Calculations with mBEEF in VASP are used to find the biaxial strain in the (001) plane at which TiNbN2 (P4/mmm) has a strain normal to the plane of −0.316 %, to within 0.080 %. At settings other than -1.6, -0.8, +0.8 and +1.6 %, no runs could be done.

Starting at −1.6 % gives a value of 0.907 %. Up to this point the value was too high. It is known that a crystal that is stretched in a plane usually gets thinner across it, so the search moved to −0.8 % and obtained 0.455 %. A linear estimate based on the last two runs points to about +0.56 %. We therefore run at +0.8 %, the closest available setting, and obtain −0.354 %. The result lies close enough to −0.316 % to count as a match, and the search stopped here.